# Locating the share of P replaced by As at which Zn3Sn2PbP6 (P-4m2) reaches a target lattice parameter c

The aim is to find the share of P replaced by As that brings the lattice parameter c of Zn3Sn2PbP6 (P-4m2) to 17.4798 Å, within 0.0300 Å. We answer this with PET-MAD-S 1.6 in UPET 0.3.1. The available settings are limited to 0, 33.3, 50, 83.3 and 100 %.

The first run, at 0 %, gives 16.9785 Å. The result at the extreme setting lies below the target, which leaves settings on a single side. Of these, 33.3 % is the next to run, and it returns 17.1838 Å. From a straight line through the two most recent runs, the target lies at roughly 81 %. At 83.3 %, the closest available setting, we find 17.5002 Å. The result meets the target of 17.4798 Å within the tolerance, so the search stops after three runs.